The task: find the biaxial strain in the (001) plane that gives W (bcc) a mean nearest-neighbour distance of 2.727 Å, within 0.002 Å. We calculate with PET-OMAD-S in UPET 0.3.1. We restrict the search to the settings we can compute, which are -3, -2, -1 and 0 %.

Run one uses 0 % and yields 2.732 Å. Physics points the way here: stretching a crystal usually moves its atoms apart. With the value too high, we pick −1 %. The result is 2.724 Å. The target of 2.727 Å sits between the results of −1 % and 0 %, two adjacent settings. Neither is close enough. So the search stops here. The nearer one is −1 %, which gives 2.724 Å. A straight line between them meets the target at about −0.6 %.